Si3Ge4Sn3 (Cm): finding the right biaxial strain in the (001) plane for a target density

Take Si3Ge4Sn3 (Cm). Which biaxial strain in the (001) plane gives it a density of 4.856 g/cm³, to within 0.008 g/cm³? We'll find out by running MACE-MPA-0 in MACE. We can't pick any setting we like. We can run at -3, -2, -1 and 0 %, and only there.

Let's begin at -3 %. We get 4.909 g/cm³. So far the value is too high. We know that stretching a crystal usually lowers its density. So the next setting is -2 %. It gives 4.857 g/cm³. Close enough to 4.856 g/cm³. We can stop.